Finding the strain along [110] under uniaxial stress that gives GaAlP2 (P-4m2) a target band gap

The question is which strain along [110] under uniaxial stress gives GaAlP2 (P-4m2) a band gap of 1.17 eV, within 0.01 eV. Runs at several settings with LDA in SIESTA answer it. For reference, the available settings are -2.25, -1.5, -0.75 and 0 %, and no others.

The first run, at 0 %, gives 1.41 eV. A value above the target at the outermost setting leaves settings on one side only. The next, −0.75 %, yields 1.33 eV.

From the last two runs, a linear estimate gives roughly −2.25 %. The next run is at −2.25 %, the nearest available setting, with a result of 1.17 eV. This falls within the tolerance, so the search is complete.